To see where the maximum zone-centre phonon frequency without LO shift of SiGe (P-6m2) comes to 452.80 cm⁻¹ within 2.00 cm⁻¹, I varied the biaxial strain in the (10-10) plane and calculated each case with r2SCAN in VASP. Any run I do has to be at one of -1.5, -0.75, 0, +0.75 and +1.5 %, as no other settings are possible.

I started at 0 % and got 468.56 cm⁻¹.

Since the value was too high and one run says nothing about the direction, I checked −0.75 % too and found 476.84 cm⁻¹.

Following a straight line through the last two results, I expected the target near +1.43 %. So I tried +1.5 %, the nearest setting, and got 451.66 cm⁻¹.

Close enough to the target, so I stopped here.